**Choice of a crystal with a prescribed minimum direct gap from crystals of space group Imm2**

Which of 12 crystals of space group Imm2 comes to a minimum direct gap of 0.484 eV, within 0.100 eV? Calculations with PBE in CP2K 2026.2, made one candidate at a time, answer this. For each candidate, the mean nearest-neighbour distance was already available from earlier calculations. These values are as follows.

| candidate | mean nearest-neighbour distance (Å) |
|---|---|
| GaB2Sb2As | 2.2374 |
| TiAl2PbO6 | 1.9435 |
| Si3GeSn2 | 2.5282 |
| Sc3AlInN5 | 2.1792 |
| Al4GaIn2P7 | 2.4085 |
| ZrAl2PbO6 | 1.9896 |
| HfAl2PbO6 | 1.9815 |
| AlIn2AsP2 | 2.4688 |
| GaIn4P5 | 2.5081 |
| Al2GaAs3 | 2.4857 |
| AlGaInN3 | 1.9877 |
| AlIn2P3 | 2.4507 |

The choice was guided by earlier results for crystals of space group Imm2, in which a larger mean nearest-neighbour distance mostly came with a smaller minimum direct gap.

A first calculation for AlIn2P3 gave 1.133 eV. The value was too high. Si3GeSn2 has a larger mean nearest-neighbour distance (2.5282 Å) and gave 0.235 eV. A straight line through the last two results put the target at a mean nearest-neighbour distance of about 2.5067 Å. Of the remaining candidates, GaIn4P5 came nearest (2.5081 Å) and gave 0.471 eV. Its value matches the target of 0.484 eV within the tolerance, so this is the crystal I was looking for.